The question is which of 11 crystals that contain germanium reaches a mean nearest-neighbour distance of 2.382 Å, to within 0.020 Å. Each candidate is calculated in turn using PET-OMat-S in UPET 0.3.1. For every candidate, the mean atomic mass is known beforehand, as shown below.

<table>
<tr><th>candidate</th><th>mean atomic mass (u)</th></tr>
<tr><td>ZrHfSi2Ge2 (C2)</td><td>78.52</td></tr>
<tr><td>CoNiSiGe (Pmm2)</td><td>54.59</td></tr>
<tr><td>TaW2Ge6 (C222)</td><td>109.38</td></tr>
<tr><td>Si9Ge (R3m)</td><td>32.54</td></tr>
<tr><td>PdRuSiGe (Pmn2_1)</td><td>77.05</td></tr>
<tr><td>TiGeO4 (P-4m2)</td><td>30.75</td></tr>
<tr><td>Mg4GeBr4 (P-43m)</td><td>54.39</td></tr>
<tr><td>Ca2AgGe (Amm2)</td><td>65.16</td></tr>
<tr><td>Ba2SiGe3 (C222_1)</td><td>86.77</td></tr>
<tr><td>Ge2TeS (Cm)</td><td>76.23</td></tr>
<tr><td>KGeI3 (R3m)</td><td>98.49</td></tr>
</table>

Earlier results for crystals that contain germanium show that those with a higher mean atomic mass mostly have a larger mean nearest-neighbour distance. This was used to guide the choice of the next candidate.

The first calculation, for TaW2Ge6, gives 2.654 Å. Too high, so a crystal with a lower mean atomic mass is tried: Ba2SiGe3, at 86.77 u, which gives 2.785 Å. The result for Ba2SiGe3 moved away from the target, against the rule of thumb, so the mean atomic mass is not all that counts. The search continues. Since the value is too high, the next candidate is CoNiSiGe, with a lower mean atomic mass of 54.59 u. Its result is 2.364 Å. This crystal is therefore the one the search was looking for.